Our task is to find, among 10 crystals of three elements, a crystal with an effective hole mass of 1.1 mₑ, within 0.1 mₑ. Each candidate gets its own PBEsol calculation in GPAW. We know the band gap of every candidate from earlier calculations. The table shows them.

| candidate | structure | band gap (eV) |
|---|---|---|
| CaMg2Bi2 | P-3m1 | 0.584 |
| Na2CrO4 | Cmcm | 2.756 |
| Na6ZnS4 | P6_3mc | 2.128 |
| TiSnO4 | C2 | 2.356 |
| ZrSn3S8 | R-3m | 0.555 |
| MgHgS2 | R3m | 0.757 |
| BaNa2S2 | P-3m1 | 2.909 |
| BaBrF | P4/nmm | 4.689 |
| CdPbS2 | R-3m | 0.697 |
| GePbC2 | P-4m2 | 0.463 |

Earlier results for crystals of three elements show that those with a larger band gap mostly have a larger effective hole mass. We use that to pick which candidate to try. The first candidate is ZrSn3S8, which gives 0.9 mₑ. Too low. We move to a larger band gap and take CdPbS2, whose band gap is 0.697 eV. It gives 0.5 mₑ. Here CdPbS2 pulls us away from the target, contrary to what band gap suggests. So band gap is not all that matters, and we continue. Since we're below the target, we try Na6ZnS4, with its larger band gap of 2.128 eV. It gives 0.7 mₑ. That is too low, so we pick a crystal with a larger band gap: BaNa2S2, at 2.909 eV, which gives 0.9 mₑ. Since we're below the target, we try BaBrF, with its larger band gap of 4.689 eV. It gives 1.1 mₑ. That is the one we want, so we stop the search after five runs.